Searching among films with (110) faces that contain selenium for a given surface energy

Among 13 films with (110) faces that contain selenium, the aim is to find one whose surface energy is 0.60 J/m², within 0.03 J/m². Each candidate is calculated in turn with PET-MAD-S 1.6 using UPET 0.3.1. The following values of mean nearest-neighbour distance come from earlier calculations on the candidates.

| candidate | crystal structure | film | mean nearest-neighbour distance (Å) |
|---|---|---|---|
| PdAsSe(110) | P2_13 | 12.9 Å | 2.435 |
| CsYHgSe3(110) | Cmcm | 4.1 Å | 2.745 |
| GaAgSe2(110) | I-42d | 4.2 Å | 2.390 |
| CuBSe2(110) | I-42d | 7.4 Å | 2.103 |
| CuSe2(110) | Pnnm | 7.9 Å | 2.388 |
| SnPb4Se5(110) | I4/mmm | 6.1 Å | 2.767 |
| PdSe2(110) | Pa-3 | 8.8 Å | 2.419 |
| Pb4TeSe2S(110) | P4mm | 6.1 Å | 2.782 |
| Ta4SeS(110) | P4mm | 4.7 Å | 2.596 |
| Pb2TeSe(110) | P4mm | 12.7 Å | 2.907 |
| CuSe(110) | zinc blende | 3.8 Å | 2.274 |
| BeSe(110) | zinc blende | 5.4 Å | 2.173 |
| Na2Se3(110) | Cmc2_1 | 5.8 Å | 2.599 |

Earlier results for films with (110) faces that contain selenium show that those with a larger mean nearest-neighbour distance mostly have a lower surface energy. This guides the choice of the next candidate.

The first candidate is CuSe2(110), with a surface energy of 0.56 J/m². Since the value is too low, the search turns to a smaller mean nearest-neighbour distance, choosing CuSe(110) (2.274 Å). It gives 0.46 J/m². The result for CuSe(110) does not follow the rule of thumb and lies further from the target. Other factors besides the mean nearest-neighbour distance play a part, and the search goes on. Since the value is too low, the search turns to a smaller mean nearest-neighbour distance, choosing BeSe(110) (2.173 Å). It gives 0.59 J/m². This is the crystal the search was looking for, found after three runs.